### Finding the strain along [111] under uniaxial stress at which InN (zinc blende) reaches a target transverse strain

We look for the strain along [111] under uniaxial stress that brings the transverse strain of InN (zinc blende) to -0.256 % (tolerance 0.050 %), using PBE in VASP. Runs are possible only at -2, -1, +1 and +2 %.

A run at -2 % opens the search with 0.491 %. The value so far is too high. Since a crystal that is stretched in one direction usually shrinks across it, the next run uses +1 %. It gives -0.231 %. The value falls within the tolerance. No further run is needed.